Finding the pressure that gives a target shortest interatomic distance for SiC (Pm-3n)

The aim is the pressure at which SiC (Pm-3n) has a shortest interatomic distance of 1.860 Å (tolerance 0.002 Å). Runs were done with PBEsol in the unnamed code. Only -2, -1, 0, 0.3, 0.7, 1.5, 3, 7.5 and 10 GPa can be run, and nothing in between.

Starting at 0 GPa gives 1.885 Å.

The value so far is too high. Since pressure usually brings the atoms closer together, the next setting to try is 3 GPa, which gives 1.874 Å.

A straight line through the last two runs hits the target at about 6.82 GPa. The nearest available setting is 7.5 GPa, which gives 1.860 Å.

This meets the target within the tolerance. Total: three runs.